# Which of the crystals of space group C2 has the wanted band gap

To find which of 14 crystals of space group C2 had a band gap of 3.403 eV (tolerance 0.300 eV), I calculated the band gap candidate by candidate using CP2K with LDA.

I already had the mean atomic mass for all candidates:

```
candidate,mean atomic mass (u)
Sn4Pb6Te6Se3S,137.6
SnO2,50.2
GeO2,34.9
CO2,14.7
Sn2Pb3Te3SeS,135.3
Al3Ga2InSb4P2,73.7
SiO2,20.0
ScInSi2O7,29.8
AlGa2SbAs2,73.0
Sn4Pb6Te6SeS3,132.9
CaMg5N4,21.8
Mg2Ge2As3P,56.2
Zn2Sn2SbP3,72.9
Ca2SiGeSn2O10,36.1
```

In earlier results for crystals of space group C2, the band gap was mostly smaller when the mean atomic mass was higher, which I used to pick the next candidate. I started with SnO2, which gave 2.487 eV. That was too low, so I took a crystal with a lower mean atomic mass next: GeO2, with a mean atomic mass of 34.9 u. It gave 4.033 eV. From a linear estimate based on the last two results, the target corresponded to a mean atomic mass of roughly 41.1 u. The closest remaining candidate was Ca2SiGeSn2O10, at 36.1 u, which gave 3.273 eV. Since that was close enough to 3.403 eV, this crystal was the one sought.